Here is a search problem. For Nb (bcc), at which pressure does the entropy at 298 K come to 33.94 J/(K·mol of atoms) within 0.08 J/(K·mol of atoms)? The runs use PBEsol in VASP 6.6.1. Only the settings 0, 2, 4, 6 and 8 GPa are open to us, so we work with these.

As a starting point we take 0 GPa, which gives 35.54 J/(K·mol of atoms). We began at one end of the range and got a value above the target. The search can only continue in one direction now. Trying 4 GPa gives 34.69 J/(K·mol of atoms). A straight line through the last two runs reaches the target at about 7.5 GPa. The nearest available setting is 8 GPa, and it gives 33.92 J/(K·mol of atoms). The result falls within the tolerance, so the search is finished after three runs.